For Ba3ZrTi2O9 (P4mm), we vary the biaxial strain in the (001) plane and calculate the density with SevenNet-l3i5 in SevenNet 0.13.0 until it meets 5.897 g/cm³, within 0.002 g/cm³. We can run calculations only at -2, -1, 0, +1 and +2 %.

The first run, at -2 %, gives 5.902 g/cm³.

Because stretching a crystal usually lowers its density, a result that is too high points to -1 % as the next setting. That run gives 5.897 g/cm³.

That is within the tolerance, which ends the search after two runs.